### Tuning the volume per atom of Si9Ge (Cm) by strain along [010] under uniaxial stress

For Si9Ge (Cm) I looked for the strain along [010] under uniaxial stress that gives a volume per atom of 20.52 Å³, accepting a deviation of up to 0.02 Å³. The calculations were done with PET-MAD-S 1.6 in UPET. The settings open to me are -2, -1, 0, +1 and +2 %. Nothing in between can be run.

At 0 % the result is 20.40 Å³.
Status: the value is too low. From physics, stretching a crystal usually gives it more volume. I therefore ran +2 % next, which returned 20.62 Å³.
The straight line through the last two results meets the target at about +1.1 %. At +1 %, the closest setting, the result is 20.51 Å³.
That is within tolerance, so I stopped there.